Finding the biaxial strain in the (001) plane that gives GaP (zinc blende) a target in-plane stress

The question here is at which biaxial strain in the (001) plane the in-plane stress of GaP (zinc blende) reaches -1.52 GPa, within 0.20 GPa. We answer it with r2SCAN calculations in VASP. Calculations are possible at -1, -0.5, +0.5 and +1 %, and at no other settings.

We start at -0.5 % and get -0.77 GPa. So far the value is too high, and more stretching needs more tensile stress. That points to -1 % as the next setting, and it gives -1.57 GPa. This meets the target within the tolerance. The search took two runs in total. Exactly -1.52 GPa would correspond to about -0.969 %, going by interpolation between the runs.